Tuning the density of Mg3BN3 (P4/mmm) by biaxial strain in the (001) plane

My aim in this section is to find the biaxial strain in the (001) plane at which Mg3BN3 (P4/mmm) attains a density of 2.709 g/cm³, to within 0.009 g/cm³. The calculations were done with PBEsol, using VASP 6.6.1. Calculations are available only at the following settings: -2, -1, 0, +1 and +2 %.

The run at 0 %, with which I began, gives 2.802 g/cm³. The search has so far produced a value that is too high. As stretching a crystal usually lowers its density, the setting to try next is +1 %. Its result is 2.758 g/cm³.

A linear estimate from the last two results places the target near +2.1 %. I therefore ran at +2 %, the closest setting available, which gives 2.715 g/cm³. That is close enough to 2.709 g/cm³, and the search is complete.

The table below lists all the runs described above, in the order in which I made them.

| strain (%) | density (g/cm³) |
|---|---|
| 0 | 2.802 |
| 1 | 2.758 |
| 2 | 2.715 |